Which uniaxial strain along z gives HgS (zinc blende) the shortest interatomic distance we want?

Calculations with PBEsol, run in the unnamed code, are used here to find the uniaxial strain along z that brings the shortest interatomic distance of HgS (zinc blende) to 2.557 Å within 0.002 Å. Runs are possible at -3, -2.5, -2, -1, -0.5, 0, +0.5, +1, +1.5, +2, +2.5 and +3 %, and at no other settings.

To begin with, a calculation at 0 % yields 2.544 Å. The result so far is too low, and physics points the way: stretching a crystal usually moves its atoms apart. Moving accordingly to +0.5 % gives 2.549 Å. A linear estimate puts the target at about +1.30 %. With +1.5 % as the closest available setting, the calculation returns 2.557 Å. That is within the tolerance, so the search ends after three runs.